Finding the strain along [010] under uniaxial stress that gives SiGe5SnC5 (Pm) the wanted density

The question addressed here is at which strain along [010] under uniaxial stress the density of SiGe5SnC5 (Pm) reaches 5.660 g/cm³, within 0.004 g/cm³, and calculations with VASP 6.6.1 at the PBEsol level are used to answer it. Only the settings -1, -0.5, 0, +0.5 and +1 % are accessible to the calculations, which restricts the comparison to these points.

The first run, at 0 %, gives 5.678 g/cm³. The result so far was too high, and since stretching a crystal usually lowers its density, the next run used +1 %, which gave 5.638 g/cm³. On a linear estimate the target lies at about +0.45 %, and at +0.5 %, the nearest setting available, one obtains 5.658 g/cm³. Since this meets the target of 5.660 g/cm³ within the tolerance, the search ended here, having required three runs in all.